To find the biaxial strain in the (0001) plane that gives BN (P6_3/mmc) a band gap of 3.383 eV (within 0.006 eV), we ran a series of LDA calculations in Quantum ESPRESSO. Keep in mind that the calculations are available at -0.5, 0, +0.5 and +1 % and at no other settings.

Starting at 0 %, we obtain 3.428 eV.

Since the value is too high and one run says nothing about direction, we add a run at -0.5 %, which yields 3.466 eV.

From a linear estimate through the last two points, the target should be reached at roughly +0.59 %. Running at the nearest setting, +0.5 %, gives 3.387 eV.

That meets the target within the tolerance, which ends the search after three runs.